The aim was to find the biaxial strain in the (100) plane for which the volume per atom of In4Te3S3 (C2/m) equals 28.859 Å³ to within 0.040 Å³. To this end, rVV10 calculations were run with the unnamed code. Only the settings -2, -1, 0, +1 and +2 % can be used for the runs.

The starting point was −2 %, for which 28.237 Å³ was found. So far the result is too low. It is known that stretching a crystal usually gives it more volume. Accordingly, −1 % is chosen as the next setting, and 28.485 Å³ is obtained. As the last step fell short in the correct direction, the next run was performed at +1 %. It gave 28.845 Å³. The tolerance is met, and the search is concluded with three runs in total.